The study searches 12 crystals that contain hafnium for one with a band gap of 3.788 eV, within 0.200 eV. We compute the band gap for one candidate after another, using WC in GPAW 26.7.0. Before these calculations, we relax the crystal structures with PBEsol.

The table lists the mean atomic mass of each candidate, which is already known.

```
candidate          mean atomic mass (u)
Hf2N2O (Cmc2_1)                   80.20
CaHfO2F2 (R3m)                    48.09
HfCrCN (Cm)                       64.13
SrHfO3 (Imma)                     62.82
HfO2 (fluorite)                   70.16
Ba2HfO4 (I4/mmm)                  73.88
HfSnS4 (P-4m2)                    70.91
Hf2AsP (P6_3/mmc)                115.72
HfSi3O8 (C2)                      32.56
ZrHf2BCN (Pm)                     80.84
ZrHfTi2O8 (Cmm2)                  41.12
Hf3SnS8 (I-42m)                   75.89
```

Earlier results for crystals that contain hafnium show that those with a higher mean atomic mass mostly have a smaller band gap. This guides the choice of candidates.

The first candidate is Hf3SnS8, and its band gap comes out as 0.964 eV. Since the value lies below the target, we choose a lower mean atomic mass and calculate CaHfO2F2 (48.09 u), which gives 4.564 eV. From a linear estimate, the target lies at a mean atomic mass of about 54.08 u. Among the candidates left, SrHfO3 is closest with 62.82 u, giving 3.988 eV. That matches the target of 3.788 eV, and the search stops after three runs.